At which biaxial strain in the (0001) plane does the mean nearest-neighbour distance of Ga2In2Sb3P (R3m) come to 2.657 Å, within 0.001 Å? This is determined from PBE calculations carried out in VASP. Calculations can be carried out only at -1, 0, +1 and +2 %.

The initial run is made at 0 % and yields 2.665 Å.

The current value is too high. It is known that stretching a crystal usually moves its atoms apart. The search therefore moves to -1 %, which yields 2.657 Å.

Since this is within the tolerance, the search terminates here, having required two runs.